At which biaxial strain in the (0001) plane does the minimum direct gap of MgCdTe2 (R3m) come to 2.22 eV, give or take 0.01 eV? We answer this with GLLB-SC runs in GPAW. The crystal structures were relaxed beforehand with PBEsol. The available settings are limited to -0.75, 0, +0.75 and +1.5 %, and the answer must be sought among these.

Starting point +0.75 %, result 2.36 eV. That is too high, and one run doesn't show which way to go, so we tried 0 % next. It gives 2.41 eV.

Wrong way. A run at +1.5 %, on the opposite side, gives 2.21 eV. That matches 2.22 eV within the tolerance. Search finished. Between the runs, interpolation gives about +1.450 % for exactly 2.22 eV.